**Share of Nb replaced by V needed for a given lattice parameter a in Nb3Pt (Pm-3n)**

Search over share of Nb replaced by V for Nb3Pt (Pm-3n). Target lattice parameter a: 4.77 Å ± 0.01 Å. Method PBEsol, program Quantum ESPRESSO. The grid of settings is fixed at 0, 16.7, 66.7, 83.3 and 100 %, so every run has to use one of these.

At 0 % the result is 5.13 Å. Too high on the first run, which already used an extreme setting. The search can only continue on the opposite side. 66.7 % gives 4.89 Å. Moving further in the same direction, to 83.3 %: 4.82 Å. Straight-line estimate: 95 %. Next run at 100 %, the nearest available, returns 4.75 Å. Result of the search: no setting fits. The neighbours 83.3 % and 100 % bracket 4.77 Å, but both lie outside the tolerance. Closest is 100 % with 4.75 Å. A straight line through both results crosses 4.77 Å at roughly 95 %.